Selecting from crystals that contain cobalt by density

Among 11 crystals that contain cobalt, we look for a density of 9.0 g/cm³ within 0.2 g/cm³, computing each candidate with LDA in VASP. The mean atomic mass is already known for every candidate. The table lists it:

| candidate | structure | mean atomic mass (u) |
|---|---|---|
| AlCo2Pb2 | P-3m1 | 111.85 |
| CoP | NiAs type | 44.95 |
| MnFeCoSi | F-43m | 49.45 |
| CoSb6S2 | P-62m | 94.85 |
| Al3CoCu | P3m1 | 40.69 |
| Be5Co | F-43m | 17.33 |
| FeCoRhSi | F-43m | 61.44 |
| Co5CuSn6 | P-3m1 | 89.21 |
| Fe5Co3Pd2 | P4/mmm | 66.89 |
| MnCoC2O6 | R-3 | 23.39 |
| Fe3CoNiPt | P4mm | 80.04 |

Earlier results for crystals that contain cobalt show that those with a higher mean atomic mass mostly have a higher density. This guides the choice of the next candidate. For AlCo2Pb2, the first candidate, we obtain a density of 10.2 g/cm³. The result lies above the target. We move to a lower mean atomic mass and choose Co5CuSn6 (89.21 u), which yields 9.1 g/cm³. This crystal is the one the search looks for, and the search ends after two runs.